**Dependence of the Drude plasma energy of MoP (WC type) on the pressure**

The aim is to find the pressure at which the Drude plasma energy of MoP (WC type) reaches 5.627 eV, within 0.005 eV. Calculations with PBEsol in VASP are used to answer this. Calculations are available only at the settings 0, 1.5, 3 and 4.5 GPa.

A first calculation at 0 GPa gives a value of 5.560 eV.

The result of the first run, made at an end of the range, is too low. Only settings on one side are left, and 3 GPa comes next, giving 5.629 eV.

This is close enough to the target of 5.627 eV, and the search stops.

Exactly 5.627 eV would correspond, by interpolation between the runs, to about 2.91 GPa.